A screen of crystals that contain gallium for a chosen band gap

We have 12 crystals that contain gallium. We want one whose band gap is 6.7 eV, give or take 0.2 eV. The band gap comes from HSE06@PBE calculations in GPAW, one crystal after another. The crystal structures were relaxed beforehand with r2SCAN.

Known in advance: the mean atomic mass of each candidate. Here it is:

| candidate | mean atomic mass (u) |
|---|---|
| AlGa2Sb3 (C222_1) | 88.62 |
| GaH3NF3 (Aem2) | 17.97 |
| GaI3O9 (P6_3) | 45.72 |
| Ga2CdS4 (I-4) | 54.30 |
| Ga2InBN4 (P3m1) | 40.14 |
| Ga2InN3 (R3) | 49.38 |
| Ga4GeO8 (C2/m) | 36.89 |
| AlGa3InSbAs4 (Cm) | 77.24 |
| Ga2AsP (Pmn2_1) | 61.34 |
| YGaN2 (P-4m2) | 46.66 |
| Al2GaBSb4 (Cm) | 77.69 |
| Sr4AlGa3Si4H4 (P3m1) | 43.94 |

For crystals that contain gallium, a higher mean atomic mass mostly means a smaller band gap. We use this to choose the next candidate. We calculate YGaN2 first. It gives 1.5 eV. This is too low. So the next crystal should have a lower mean atomic mass. We take Ga4GeO8, with mean atomic mass 36.89 u. It gives 4.1 eV. Too low. We move to a lower mean atomic mass and pick GaH3NF3, whose mean atomic mass is 17.97 u. This gives 7.5 eV. Result: no match. By the search rule and the data so far, the mean atomic mass should lie between 17.97 u and 36.89 u. The remaining candidates all fall outside this range. Closest result: GaH3NF3, with 7.5 eV.